Calculations with r2SCANh in VASP are used to find the strain along [0001] under uniaxial stress at which the band gap of ScInN2 (P-6m2) comes to 1.403 eV, allowing a deviation of 0.008 eV. The crystal structures had previously been relaxed with PBEsol, and these calculations were made on the relaxed structures. Only the settings 0, +1.2, +2.4 and +3.6 % are accessible to calculation.

The search begins at 0 %, where the value obtained is 1.294 eV.

A value that is too low at the extreme setting used first confines the search to one side. Accordingly, the next run is made at +2.4 % and gives 1.402 eV. It agrees with the target of 1.403 eV within the tolerance, which concludes the search.